To settle which thickness of a film with (001) faces yields a minimum direct gap of 2.46 eV for CaTe (rock salt), within 0.01 eV, a series of HSE06 calculations was run in VASP. Before these calculations, the crystal structures had been relaxed with a different method, PBEsol. Runs are available at 9.4, 12.6, 15.7 and 18.9 Å and at no other settings.

At 9.4 Å, the opening run comes out at 2.61 eV. The search began at the edge of the range, where the result turned out too high. That narrowed the options to settings on one side only, and the following run, with 15.7 Å, gives 2.45 eV. This result is close enough to the target of 2.46 eV, and the search stops.